# Control of the minimum direct gap of SrTiO3 (Amm2) through the strain along [001] under uniaxial stress

This section determines the strain along [001] under uniaxial stress at which SrTiO3 (Amm2) has a minimum direct gap of 2.74 eV, to within 0.02 eV, using r2SCAN calculations in VASP. I could run the calculations only at the following settings: -3, 0, +1.5 and +3 %.

A first run at 0 % resulted in 2.63 eV. The result lay below the target, and with only one run the direction was unclear. A run at +1.5 % gave 2.73 eV. The result meets the target of 2.74 eV within the tolerance, which ended the search after two runs.